# A crystal with a chosen formation energy among crystals of four elements

Among 11 crystals of four elements, which one has a formation energy of -0.5019 eV/atom to within 0.0300 eV/atom? I find out by calculating candidates one by one with LDA, in CP2K.

I list the candidates with their mean atomic mass, which is known in advance.

```
candidate           mean atomic mass (u)
Al2Ga3InSb6 (P3m1)                 92.38
Al6Sb3As2P (Pm)                    59.00
GaIn2As2P (Cm)                     80.03
Mg3Cd3Se2S4 (P3m1)                 58.03
Si3GeSn2N8 (Pm)                    36.17
Ge2Sn2Pb3C3 (R3m)                 104.03
Ga3BP3N (Cm)                       40.86
GaCd2AgSe4 (I-42m)                 89.79
Al2GaSb2As (Imm2)                  73.69
ZnSnTeSe (P4/mmm)                  97.67
Cs2ScTlCl6 (Fm-3m)                 72.79
```

The choice is guided by a trend seen earlier for crystals of four elements. Where the mean atomic mass is higher, the formation energy is mostly higher as well.

The first candidate is Al2GaSb2As, and its formation energy comes out as -0.2409 eV/atom.

Too high. I therefore pick Al6Sb3As2P, whose mean atomic mass is lower at 59.00 u, and obtain -0.3362 eV/atom.

The value exceeds the target. Next comes Mg3Cd3Se2S4, with a lower mean atomic mass of 58.03 u, and it gives -0.9675 eV/atom.

After three runs, I have not found a suitable crystal. The results and the search rule place the mean atomic mass of the wanted crystal between 58.03 u and 59.00 u, and no candidate left untried lies in that interval. The nearest value I obtained was -0.3362 eV/atom, for Al6Sb3As2P.